This section determines the biaxial strain in the (100) plane at which the volume per atom of WMo2TeO12 (P4) reaches 13.154 Å³, within 0.020 Å³. The question is answered by calculations with r2SCAN in the unnamed plane-wave code. The set of permitted settings comprises -2.25, -1.5, -0.75 and 0 % and nothing beyond these.

A first calculation is carried out at -2.25 % and returns 12.705 Å³. It is known that stretching a crystal usually gives it more volume. As the value at this stage is too low, the search proceeds to -1.5 %, which gives 12.855 Å³. A straight line fitted to the last two values meets the target at approximately -0.01 %. The run at 0 %, the setting closest to this estimate, returns 13.163 Å³. With this result the target of 13.154 Å³ is met within the tolerance, and the search is complete.

All of the runs are collected below, in the sequence in which they were made.

<table>
<tr><th>strain (%)</th><th>volume per atom (Å³)</th></tr>
<tr><td>-2.25</td><td>12.705</td></tr>
<tr><td>-1.5</td><td>12.855</td></tr>
<tr><td>0</td><td>13.163</td></tr>
</table>